Identifying carbon-doped crystals with a target maximum gap near the Fermi level

Which of 9 carbon-doped crystals has a maximum gap near the Fermi level of 3.4 eV, within 0.1 eV? To answer this, the maximum gap near the Fermi level is calculated candidate by candidate at the PBE level using Quantum ESPRESSO.

Previously computed values of the distance to the site's neighbours are collected for all candidates in the following table.

```
candidate,crystal structure,defect,mean distance to neighbours (Å)
Ca2HN,P-3m1,"C-doped, cell of 36 atoms",2.4706
ScAl2InN4,Pm,"C-doped, cell of 32 atoms",2.1034
SiGe5N8,Pm,"C-doped, cell of 28 atoms",1.8984
Si5Ge7N16,P1,"C-doped, cell of 28 atoms",1.8784
Si3Ge3N8,Pm,"C-doped, cell of 28 atoms",1.8525
Si2N2O,Cmc2_1,"C-doped, cell of 30 atoms",1.8196
Zr3Ge3N8,R3,"C-doped, cell of 28 atoms",2.0455
Ca2NCl,P-3m1,"C-doped, cell of 36 atoms",2.5166
Y2ScInN4,Pmmm,"C-doped, cell of 32 atoms",2.3969
```

Earlier results for carbon-doped crystals indicate that those with a larger distance to the site's neighbours mostly have a smaller maximum gap near the Fermi level, and this trend guides the choice of candidates.

The search starts with C-doped Si3Ge3N8, yielding 1.3 eV.

The result is below the target, so C-doped Si2N2O, with a smaller distance to the site's neighbours of 1.8196 Å, is calculated next and gives 3.4 eV.

The target is reproduced within the tolerance, and this crystal is accordingly selected.